Which of 16 crystals of two elements has a bulk modulus of 242 GPa within 10 GPa? To answer this, candidates were calculated one after another using PBEsol as implemented in the unnamed code.

The shortest interatomic distance of each candidate, as known from earlier calculations, is listed in the table below.

| candidate | structure | shortest distance (Å) |
|---|---|---|
| NbN | rock salt | 2.19 |
| TiSi2 | Fddd | 2.52 |
| TaN | P6/mmm | 2.09 |
| MgO | P6_3/mmc | 2.02 |
| YCu | CsCl type | 2.97 |
| WP | Pnma | 2.46 |
| VN | P-6m2 | 2.04 |
| GeTe | R3m | 2.83 |
| TaRu | P4/mmm | 2.73 |
| WP2 | Cmc2_1 | 2.16 |
| BC5 | I-4m2 | 1.52 |
| Ni3Sn | Pmmn | 2.50 |
| HfOs | CsCl type | 2.79 |
| ScAu | CsCl type | 2.91 |
| CrGe | P2_13 | 2.38 |
| Cu3Si | P6_3/mmc | 2.51 |

Previous results for crystals of two elements show a general tendency for the bulk modulus to be lower when the shortest interatomic distance is larger, and candidates were chosen with this in mind. We began with ScAu, obtaining a bulk modulus of 117 GPa. Since the result is too low, a candidate with a smaller shortest interatomic distance was selected, namely WP (2.46 Å), which gives 236 GPa. This crystal is therefore the one sought, and the search ends here.